Our question is which of 10 crystals of space group I4/mmm that contain molybdenum has a maximum zone-centre phonon frequency without LO shift of 284 cm⁻¹, allowing a tolerance of 10 cm⁻¹. We calculate the maximum zone-centre phonon frequency without LO shift with MACE-MPA-0 in MACE, one candidate after another.

Earlier calculations have already provided the volume per atom for every candidate, as shown in the table below.

| candidate | volume per atom (Å³) |
|---|---|
| Hf2Mo3N5 | 11.085 |
| Hf2MoSi6 | 14.909 |
| MoC2 | 9.177 |
| Ti2RuMo2 | 15.485 |
| Pt2Mo | 15.939 |
| Ta2MoSi6 | 14.121 |
| Al2Mo | 15.114 |
| Hf2MoN3 | 11.331 |
| NbMo4 | 16.521 |
| Nb2WMo2 | 16.706 |

For crystals of space group I4/mmm that contain molybdenum, earlier results suggest that a larger volume per atom usually goes together with a lower maximum zone-centre phonon frequency without LO shift. This gives us a useful hint about which candidate to try next.

We begin with Hf2MoSi6, whose maximum zone-centre phonon frequency without LO shift comes out as 341 cm⁻¹.

This is too high, so we next try a crystal with a larger volume per atom: Ti2RuMo2, whose volume per atom is 15.485 Å³. It gives 282 cm⁻¹.

With this result we have found the crystal we were after, and no further calculations are needed. In total, the search for 284 cm⁻¹ took two runs.